Which of 16 crystals that contain lithium has a transverse speed of sound of 3.138 km/s, within 0.070 km/s? We calculated the transverse speed of sound with PET-OMAD-S in UPET, one candidate at a time.

Earlier calculations provide the mean nearest-neighbour distance for all candidates, as summarised below.

```
candidate       structure  mean nearest-neighbour distance (Å)
LiZnAs       half-Heusler                                2.546
Li2HgSiSe4           Aem2                                2.378
LiIO3                P6_3                                1.928
Li2Al3AgTe6          P31m                                2.742
LiSc3Pd4            Im-3m                                2.776
LiZn2              P6/mmm                                2.546
LiZr4CuSb6          I-42m                                2.857
Li2InPb            P4/mmm                                2.972
CsLiTe             P4/nmm                                3.154
LiCdP        half-Heusler                                2.615
Li2TiWO6               R3                                1.877
Li2VCuS4            P-42m                                2.246
Li2HgSnSe3S            Cm                                2.462
LiHg            CsCl type                                2.817
LiAg            CsCl type                                2.691
Li2ZrF6             P-31m                                2.018
```

Earlier results for crystals that contain lithium show that those with a larger mean nearest-neighbour distance mostly have a lower transverse speed of sound. This trend was used to guide the choice among the candidates. The calculation for Li2InPb, taken first, gives 1.539 km/s. Since the result is too low, Li2ZrF6, whose mean nearest-neighbour distance is smaller at 2.018 Å, was calculated next, giving 3.154 km/s. This crystal thus satisfies the target of 3.138 km/s within the tolerance and is the one sought.